Search over biaxial strain in the (100) plane for a given mean nearest-neighbour distance of RuSn2 (I4/mcm)

The aim is to find the biaxial strain in the (100) plane at which the mean nearest-neighbour distance of RuSn2 (I4/mcm) reaches 2.773 Å, to within 0.001 Å. This is answered with HSE06 calculations in the unnamed code. It should be borne in mind that the workflow permits runs at -1.6, -0.8, 0, +0.8 and +1.6 % alone.

Run one is made at 0 % and gives 2.771 Å. The value so far is too low. Since stretching a crystal usually moves its atoms apart, the next setting lies on the side this indicates, and +0.8 % gives 2.773 Å. The target is reached to within tolerance, and the search ends.